Problem: find a crystal among 12 crystals of three elements with a cohesive energy of 2.638 eV/atom, within 0.070 eV/atom. Method: calculate the cohesive energy with Hartree-Fock in VASP 6.6.1, candidate by candidate. The crystal structures were relaxed beforehand with HSE06+D3.

Each candidate's mean atomic mass is already available, as the table shows.

| candidate | structure | mean atomic mass (u) |
|---|---|---|
| SeCO | R3m | 36 |
| TeCO | R3m | 52 |
| AgCN | P6mm | 45 |
| CuCN | P6mm | 30 |
| AgCN | R3m | 45 |
| AuCN | P6mm | 74 |
| InBiTe3 | R3m | 141 |
| CSO | R3m | 20 |
| SiSeS | P2/m | 46 |
| CuCN | R3m | 30 |
| InBiSe3 | R3m | 112 |
| AuCN | R3m | 74 |

Among crystals of three elements, a higher mean atomic mass mostly goes with a lower cohesive energy, according to earlier results. We use this to choose the next candidate. We begin with CuCN (R3m). Its cohesive energy comes out as 2.960 eV/atom. The value exceeds the target, which points to a crystal with a higher mean atomic mass. AgCN (P6mm) has 45 u, and its calculation gives 2.655 eV/atom. No further crystals need to be checked, since this one is within the tolerance of the target.